For GaIn3Te4 (I422), I'm looking for the strain along [001] under uniaxial stress that gives a mean nearest-neighbour distance of 2.973 Å ± 0.001 Å, using PBEsol in GPAW. The runs are limited to the following settings: -2.4, -1.6, -0.8 and 0 %.

The first calculation, at 0 %, gives 2.977 Å. The value so far is too high. Since stretching a crystal usually moves its atoms apart, the next run goes to -0.8 %, which gives 2.975 Å.

A straight line through the last two runs reaches the target at about -1.60 %. The nearest available setting is -1.6 %, which gives 2.973 Å. Close enough to the target of 2.973 Å. Done after three runs.